The question is this. At which biaxial strain in the (001) plane does the volume per atom of Hf6C5 (C2/m) reach 13.33 Å³, within 0.02 Å³? We answer it with calculations using LDA in SIESTA. The choice is restricted. Runs are possible at 0, +0.8, +1.6 and +2.4 %, and not at values in between.

Our first run is at 0 %. It yields 13.03 Å³.

Here the result is too low. Since stretching a crystal usually gives it more volume, we can tell where to look rather than guess. The next run uses +1.6 %, and it yields 13.33 Å³.

That value is near enough to the target, so we stop after two runs.